# Search over biaxial strain in the (110) plane for a chosen Fermi velocity in Ag (fcc)

This section records a search for the biaxial strain in the (110) plane that brings the Fermi velocity of Ag (fcc) to 14.67 ×10⁵ m/s, with a tolerance of 0.01 ×10⁵ m/s. All runs use r2SCAN in GPAW 26.7.0. Calculations are available only at the following settings: -1.5, -0.75, 0, +0.75 and +1.5 %.

The search begins at +1.5 %, which gives 14.63 ×10⁵ m/s. With the first value too low at an end of the available range, all remaining settings lie on one side of it. Next comes +0.75 %, at which the result is 14.67 ×10⁵ m/s. This value is acceptable, being within the tolerance, and the search concludes with two runs in all.